# Finding the biaxial strain in its plane that gives WMoSe4 (single layer) a chosen electron affinity

We look for the biaxial strain in its plane that brings the electron affinity of WMoSe4 (single layer) to 4.15 eV, allowing a tolerance of 0.02 eV. The calculations use LDA in PySCF. Structural relaxation was carried out earlier with PBEsol and not repeated for these calculations. Since calculations could be done at 0, +1, +2 and +3 % only, the question must be answered among these values.

The first run, at +2 %, gives 4.02 eV. Too low so far. Since one run alone does not show which way to go, a second one follows at +1 %, yielding 3.89 eV.

A straight line through the last two runs reaches the target at about +3.0 %. The nearest available setting is +3 %, which gives 4.16 eV. This lies within the tolerance, so 4.15 eV counts as reached after three runs in total.

The runs described above are listed below in the order in which they were carried out.

| strain (%) | electron affinity (eV) |
|---|---|
| 2 | 4.02 |
| 1 | 3.89 |
| 3 | 4.16 |